### Finding the biaxial strain in the (0001) plane that gives TaNbCN (P6_3mc) a target strain normal to the plane

For TaNbCN (P6_3mc), we look for the biaxial strain in the (0001) plane that gives a strain normal to the plane of 1.3 % within 0.1 %, using PET-OMat-S calculations in UPET. Runs are possible only at -1.6, -0.8, +0.8 and +1.6 %, and the search therefore stays within this set.

We begin with a run at +1.6 %. It gives -1.2 %. So far the value is too low. We know that a crystal that is stretched in a plane usually gets thinner across it. The next run therefore uses -0.8 % and returns 0.6 %.

A straight line through the two latest runs points to about -1.73 %. The closest available setting, -1.6 %, returns 1.3 %. The result meets the target of 1.3 % within the tolerance, so the search stops here.

Below we list the runs described so far, one row per run, in order of execution.

```
strain (%)  normal strain (%)
1.6                      -1.2
-0.8                      0.6
-1.6                      1.3
```